At which biaxial strain in the (0001) plane does the volume per atom of MgSiN2 (P3m1) reach 11.46 Å³, within 0.02 Å³? I answer this with RPBE calculations in VASP 6.6.1. Calculations can be run at 0, +0.5, +1 and +1.5 %, but not at values in between or beyond these.

Starting at 0 %, I get 11.31 Å³.

The value so far is too low. Since stretching a crystal usually gives it more volume, I moved to +1 %, which gave 11.50 Å³.

I choose +0.5 %, between 0 % and +1 %, because the target lies between their results. This gives 11.40 Å³.

This search found no setting within the tolerance. The target, 11.46 Å³, lies between the results of the neighbours +0.5 % and +1 %. I keep +1 % as the closest, with 11.50 Å³, and a linear estimate between the two gives about +0.80 %.